### The strain along [11-20] under uniaxial stress needed for a chosen uniaxial stress in Ga2PN (P3m1)

For Ga2PN (P3m1), which strain along [11-20] under uniaxial stress brings the uniaxial stress to 2.152 GPa, within 0.200 GPa? We calculate it with PBE, using VASP. The settings we can actually compute are -1.5, -0.75, +0.75 and +1.5 %, and no others.

The first calculation is at -1.5 %, and it gives -2.300 GPa. The current value is too low, and more stretching needs more tensile stress. So the next run uses +0.75 %. The result is 0.965 GPa. A straight line through the last two runs reaches the target at about +1.57 %. The nearest available setting is +1.5 %, and it gives 2.045 GPa. This is close enough to 2.152 GPa, within the tolerance. The search ends after three runs.